At which pressure does the mean nearest-neighbour distance of Ba4NbInO8 (C2/m) reach 2.2322 Å? We allow a tolerance of 0.0040 Å and find the answer with PBE calculations in Quantum ESPRESSO 7.5. We cannot choose any setting we like here. The only ones we can run are 0, 3, 6 and 12 GPa.

As a starting point we choose 3 GPa, and the calculation gives 2.2186 Å. The value so far is too low. We know that pressure usually brings the atoms closer together, so the next setting should lie on the side this points to. We try 0 GPa, which gives 2.2397 Å. The search ends without a matching setting. The target of 2.2322 Å lies between the results for 0 GPa and 3 GPa, which are neighbouring settings, but neither result is within the tolerance. The closer of the two is 0 GPa, with 2.2397 Å. A straight line between the two results would reach the target at about 1.1 GPa.